In this protocol the density of 11 crystals of space group P6/mmm is calculated one crystal after the other with SevenNet-l3i5 in SevenNet until one of them reaches 6.11 g/cm³ within 0.30 g/cm³. The table below gives the known mean atomic mass of all candidates.

\begin{tabular}{lr}
\hline
candidate & mean atomic mass (u) \\
\hline
SrHfCu10 & 75 \\
KAs4BrO6 & 43 \\
LaNi5 & 72 \\
LuYRu6C4 & 77 \\
NdPt5 & 187 \\
ZrRh3B2 & 70 \\
ScNi5 & 56 \\
MgB2 & 15 \\
YNi5 & 64 \\
CaCu5 & 60 \\
TiCo6Si6 & 44 \\
\hline
\end{tabular}

Earlier results for crystals of space group P6/mmm show that those with a higher mean atomic mass mostly also have a higher density, and this guides the choice of the next candidate.

1. As the first candidate we take YNi5. Its density comes out at 7.79 g/cm³.
2. Because the last result is too high, we move to KAs4BrO6, whose mean atomic mass of 43 u is lower. The calculation yields 3.73 g/cm³.
3. From the last two results on a straight line, the target lies at about 55 u in mean atomic mass. The run on ScNi5 (56 u) gives 7.31 g/cm³.
4. To bring the value down toward the target, a crystal with a lower mean atomic mass is chosen next: TiCo6Si6, at 44 u, which gives 6.19 g/cm³.

The crystal therefore matches the target within the tolerance and is the one the search was looking for.